# The Poisson's ratio of ScAlN2 (P3m1) as a function of biaxial strain in the (0001) plane

I now ask what biaxial strain in the (0001) plane brings the Poisson's ratio of ScAlN2 (P3m1) to 0.350, allowing a tolerance of 0.002. To find out, I carried out a series of PBEsol calculations in Quantum ESPRESSO 7.5. The available data are limited to the settings -4.5, -3, -1.5 and 0 %.

At 0 %, the starting point, the result is 0.331. I began at one end of the range of settings, and the result there was too low. All remaining candidates lie on the opposite side, so the second run uses -1.5 %. It gives 0.336. Drawing a straight line through the two most recent points, I expect the target at about -5.7 %. The nearest setting I can use is -4.5 %, giving 0.369. From the last two runs, a linear estimate puts the target at roughly -2.8 %. At -3 %, the nearest available setting, the result is 0.349. The result falls within the tolerance, and four runs were enough to reach it.